Search among crystals with the rock-salt structure for a given heat capacity at 300 K

Which of 10 crystals with the rock-salt structure has a heat capacity at 300 K of 19.5 J/(K·mol of atoms), within 0.3 J/(K·mol of atoms)? The heat capacity at 300 K is calculated with PET-OMAD-S in UPET, one candidate at a time. Candidates and their volume per atom, known from earlier calculations:

\begin{tabular}{lr}
\hline
candidate & volume per atom (Å³) \\
\hline
NaCl & 22.1 \\
MgO & 9.4 \\
NaI & 32.9 \\
HfB & 13.8 \\
NbC & 11.0 \\
NaF & 12.6 \\
LaAs & 28.9 \\
NaBr & 26.1 \\
YSb & 28.6 \\
MgSe & 20.2 \\
\hline
\end{tabular}

Earlier results show a pattern for crystals with the rock-salt structure. Those with a larger volume per atom mostly also have a higher heat capacity at 300 K, which guides the next pick.

First: NaCl, with a heat capacity at 300 K of 25.2 J/(K·mol of atoms). The result exceeds the target, so the search moves to a smaller volume per atom: NbC (11.0 Å³) yields 19.3 J/(K·mol of atoms). That matches the target of 19.5 J/(K·mol of atoms), so this is the crystal sought. The search ends after two runs.